Finding the biaxial strain in the (001) plane at which MgHfFe2Pt2 (Imm2) reaches a given maximum atomic spin moment

In this exercise, the biaxial strain in the (001) plane is varied until the maximum atomic spin moment of MgHfFe2Pt2 (Imm2) equals 2.39 μB within 0.01 μB. The values are calculated with PBE using VASP 6.6.1. The search is restricted to the settings at which runs can be performed, namely -1, 0, +1 and +2 %.

A first calculation at 0 % gives a value of 2.43 μB. The result lies above the target. To learn in which direction to move, we make a second run at +2 % and obtain 2.48 μB. A straight line through the last two runs reaches the target at about -1.6 %. The nearest available setting is -1 %, which gives 2.39 μB. At -1 % we obtain 2.39 μB, which is within the required tolerance of the target. This concludes the search after three runs.